Calculations with rev-vdW-DF2 in VASP 6.6.1, performed for one candidate at a time, were used to find which of 11 crystals that contain tungsten has a density of 6.2 g/cm³, within 0.1 g/cm³. For every candidate, the mean atomic mass is available beforehand, as listed below.

```
candidate  structure  mean atomic mass (u)
VWSe3S          P3m1                  84.0
NbW2MoS8        Pmm2                  67.8
NbWTe2S2          Cm                  99.3
W4Te7S            Cm                 138.4
ReWO6           Pmma                  58.3
WMoSe4            Cm                  99.3
W4Te3Se5          Cm                 126.1
WMo3Te6S2       Imm2                 108.5
TiWSe4         P-6m2                  91.3
W4TeSe4S3         Pm                 106.3
V3WTe6Se2       P3m1                 105.0
```

Among crystals that contain tungsten, a higher mean atomic mass has mostly gone with a higher density in earlier results. The search was guided by this relation.

With NbWTe2S2 as the first candidate, the density is 7.6 g/cm³. Next, NbW2MoS8 was chosen for its lower mean atomic mass of 67.8 u, since the previous value was too high. It yields 6.2 g/cm³. This crystal is therefore the one sought, and the search ended after two runs.